## Exercise: searching crystals that contain phosphorus for a wanted formation energy

This example searches among 12 crystals that contain phosphorus. The goal is a formation energy of -0.3601 eV/atom, within 0.0800 eV/atom. Each run calculates one candidate with PBEsol in VASP. The table lists the volume per atom for each candidate. These values come from earlier calculations.

```json
[
  {"candidate": "Sc4TiPN4", "structure": "Cm", "volume per atom (Å³)": 12.123},
  {"candidate": "In4BSb2P3", "structure": "Cm", "volume per atom (Å³)": 24.970},
  {"candidate": "KPH2SeO3", "structure": "Cm", "volume per atom (Å³)": 14.744},
  {"candidate": "Cd2PI", "structure": "P3m1", "volume per atom (Å³)": 30.966},
  {"candidate": "In7Sb4P3", "structure": "R3m", "volume per atom (Å³)": 30.502},
  {"candidate": "P2SO2", "structure": "I4/mmm", "volume per atom (Å³)": 11.355},
  {"candidate": "LiCrPO4", "structure": "I-4", "volume per atom (Å³)": 11.767},
  {"candidate": "Al2GaSbP2", "structure": "Imm2", "volume per atom (Å³)": 22.957},
  {"candidate": "Cu3Ag3SnP", "structure": "Pmm2", "volume per atom (Å³)": 15.207},
  {"candidate": "In3BAs2P2", "structure": "Pmm2", "volume per atom (Å³)": 22.540},
  {"candidate": "Al2In2SbAsP2", "structure": "Pm", "volume per atom (Å³)": 25.607},
  {"candidate": "SiAsPO7", "structure": "P2_1", "volume per atom (Å³)": 10.133}
]
```

What do earlier results tell us? For crystals that contain phosphorus, the formation energy is mostly higher when the volume per atom is larger. We pick candidates with this in mind. The first candidate is SiAsPO7. Its formation energy comes out as -1.9704 eV/atom. The value is below the target. The next candidate should have a larger volume per atom. We take In4BSb2P3, whose volume per atom is 24.970 Å³. The result is 0.0544 eV/atom. Fit a straight line to the last two results. The target then lies at a volume per atom of roughly 21.933 Å³. So we take In3BAs2P2, whose volume per atom is 22.540 Å³. It gives -0.0020 eV/atom. This is too high. So we pick a crystal with a smaller volume per atom: Cu3Ag3SnP, with 15.207 Å³. It gives 0.0999 eV/atom. For Cu3Ag3SnP the value moved the wrong way. The rule of thumb fails here. The volume per atom alone does not decide the result. We continue. We are too high. A crystal with a smaller volume per atom should help. P2SO2 has 11.355 Å³ and gives -0.4132 eV/atom. The search ends here, since this crystal is the one we looked for.